At which biaxial strain in the (001) plane does the density of C (diamond) reach 3.45 g/cm³, within 0.01 g/cm³? Calculations with PET-OMat-S in UPET answer this. Runs can be performed at -1.6, -0.8, 0, +0.8 and +1.6 % and at no other setting.

A first run at 0 % yields 3.50 g/cm³. The value so far is too high. Since stretching a crystal usually lowers its density, the next setting is +1.6 %, which gives 3.40 g/cm³. The last two runs, joined by a straight line, reach the target at about +0.80 %. The run at +0.8 %, the nearest setting, yields 3.45 g/cm³. The result is within the tolerance, so the search stops here, after three runs.